**Selection by Young's modulus within a set of crystals of the CsCl type**

To determine which of 10 crystals of the CsCl type has a Young's modulus of 54.8 GPa (tolerance 8.0 GPa), successive r2SCAN calculations were performed in VASP 6.6.1, one candidate at a time.

The mean nearest-neighbour distance of each candidate, as obtained in earlier calculations, appears in the table below.

```
candidate,mean nearest-neighbour distance (Å)
CaIn,3.329
YMg,3.301
RbAu,3.550
PdSi,2.630
CsAu,3.707
InI,3.651
RuSi,2.526
TiCu,2.655
TiCo,2.588
HfPt,2.867
```

In previous work on crystals of the CsCl type, crystals with a larger mean nearest-neighbour distance were found for the most part to have a lower Young's modulus. This observation informed the order in which candidates were examined.

The first candidate, HfPt, gave a Young's modulus of 102.6 GPa. With the result above the target, the search moved to YMg, whose mean nearest-neighbour distance is larger at 3.301 Å, and obtained 68.1 GPa. A straight line through the last two results places the target at a mean nearest-neighbour distance of about 3.468 Å. Of the remaining candidates, RbAu (3.550 Å) comes closest, and it gave 23.1 GPa. A linear estimate based on the two latest results puts the target near a mean nearest-neighbour distance of 3.375 Å. The nearest remaining candidate is CaIn, with 3.329 Å, which yielded 60.0 GPa. As the value lies within the tolerance, this is the crystal sought, found after four runs.